**Searching films that contain oxygen for a given ionisation energy**

This section looks for one among 8 films that contain oxygen with an ionisation energy of 8.631 eV, within 0.100 eV. Candidates are calculated one at a time with HSE06@PBE in GPAW. The structures used here come from an earlier relaxation with PBEsol. The following table collects known values. It lists the band gap of each candidate, as found in earlier calculations.

```
candidate,crystal structure,film,band gap (eV)
Y2O3(0001),–,"10 Å, Y at the surface",3.8
ZrSiO4(001),–,"8 Å, O at the surface",6.2
Y2SO2(11-20),P-3m1,3.8 Å,3.9
Si2N2O(110),Cmc2_1,18.8 Å,5.3
TeO2(010),P2_12_12_1,9.9 Å,4.1
LaSbO4(010),Pbcn,6.5 Å,4.4
LiNbO3(11-20),R-3,7.8 Å,5.7
In2O3(0001),R-3c,9.7 Å,2.8
```

Earlier results for films that contain oxygen show that those with a larger band gap mostly have a higher ionisation energy. This guides the choice. First, Y2O3(0001) is calculated. The result is 4.794 eV. This falls short of the target. The next crystal, ZrSiO4(001), has a larger band gap of 6.2 eV. Its result is 8.700 eV. This crystal is the one sought. The search took two runs.